The transverse strain of Li2TaNbO6 (C2/m) depends on the strain along [100] under uniaxial stress. We look for the strain along [100] under uniaxial stress at which it equals -0.21 %, within 0.05 %. All runs use PBEsol in VASP 6.6.1. Runs are possible only at the settings -2.4, -1.2, +1.2 and +2.4 %.

We begin at -2.4 %. The result is 0.51 %. The value so far is too high. We know that a crystal that is stretched in one direction usually shrinks across it. This tells us which side to search. The next setting is -1.2 %, and it gives 0.25 %. A linear estimate from the last two runs gives about +0.9 %. The nearest setting we can use is +1.2 %. There the value is -0.22 %. The value matches the target within the tolerance. The search is complete after three runs.